What pressure brings the lattice parameter c of RuWCN (P-6m2) to 11.2581 Å? We accept anything within 0.0060 Å and find it with PET-OMat-S calculations in UPET 0.3.1. The list of possible settings is short: 0, 3, 6, 9 and 12 GPa. Nothing outside that list can be run.

Starting at 9 GPa, we get 11.2082 Å.

The value so far is too low. We know that pressure usually shortens the lattice parameters, so the next setting should be on the side this points to. That is 3 GPa, and it gives 11.2690 Å.

The target lies between the results at 3 GPa and 9 GPa, so we try 6 GPa, which sits between them. It gives 11.2384 Å.

We end up with 3 GPa and 6 GPa, two neighbouring settings whose results bracket 11.2581 Å without either falling within the tolerance. The closer one is 3 GPa, at 11.2690 Å. A straight line between them crosses the target at about 4.1 GPa.